### Selecting from films that contain manganese by maximum atomic spin moment

We seek, among 8 films that contain manganese, a crystal with a maximum atomic spin moment of 4.4 μB. A deviation of 0.1 μB is accepted. Each candidate is calculated separately with vdW-DF-C09, using SIESTA. Each structure had first been relaxed with a different method, PBEsol. For each candidate, the density of states near the Fermi level has already been calculated. We collect these values here.

| candidate | crystal structure | film | DOS within 0.2 eV of the Fermi level (states/eV per atom) |
|---|---|---|---|
| Mn3Fe3Sn2(0001) | – | 8 Å, Fe at the surface | 0.985 |
| Mn2NiPd(110) | P4/mmm | 8.1 Å | 0.552 |
| Mn3Ni3Sn2(0001) | – | 8 Å, Ni at the surface | 0.882 |
| MnGaNi2(100) | I4/mmm | 5.6 Å | 0.690 |
| BaMn2P2(101) | I4/mmm | 3.6 Å | 0.898 |
| MnO(001) | rock salt | 4.3 Å | 0.363 |
| MnB(001) | Pnma | 8.1 Å | 0.694 |
| Mn3Sn(0001) | – | 8 Å, Mn at the surface | 1.234 |

For films that contain manganese, earlier results indicate that the density of states near the Fermi level and the maximum atomic spin moment tend to move in opposite directions. This informs which candidate to try. We begin with Mn3Fe3Sn2(0001). The result is 2.1 μB. The value is too low. A lower density of states near the Fermi level is called for, so MnO(001) comes next (0.363 states/eV per atom). The result is 4.4 μB. This is the crystal we were looking for.